Here is a search problem. Which of these 9 films that contain tantalum has an ionisation energy of 3.25 eV to within 0.08 eV? We answer it with the unnamed plane-wave code at the r2SCAN+D3(BJ)-ATM level, one candidate after another.

The table below lists the band gap of each candidate, known from earlier calculations.

| candidate | crystal structure | film | band gap (eV) |
|---|---|---|---|
| ScHfTaO6(100) | P4_2nm | 7.2 Å | 3.9 |
| LaTaO4(010) | P2/c | 11.3 Å | 4.4 |
| SrTa2O6(11-20) | P-31m | 10.6 Å | 4.7 |
| TaNO(010) | P2_1/c | 5.1 Å | 1.0 |
| Sc2TaNbO8(010) | Cmmm | 3.5 Å | 2.6 |
| TaNbO5(010) | P2_1/m | 7.7 Å | 3.0 |
| Ta2O5(010) | Cmmm | 13.0 Å | 1.4 |
| LiTaO3(11-20) | R3c | 5.2 Å | 4.5 |
| TaAlO4(001) | C2/m | 12.3 Å | 4.4 |

Earlier results for films that contain tantalum show that those with a larger band gap mostly have a higher ionisation energy. We use this to guide the choice.

Our first calculation is for LaTaO4(010), and it gives an ionisation energy of 7.04 eV.

That's above the target. Next is Ta2O5(010), whose band gap is smaller at 1.4 eV, and it gives 5.89 eV.

Since the result exceeds the target, the next candidate has a smaller band gap. This is TaNO(010) (1.0 eV), which gives 3.26 eV.

This crystal meets the target, and we have found it after three runs.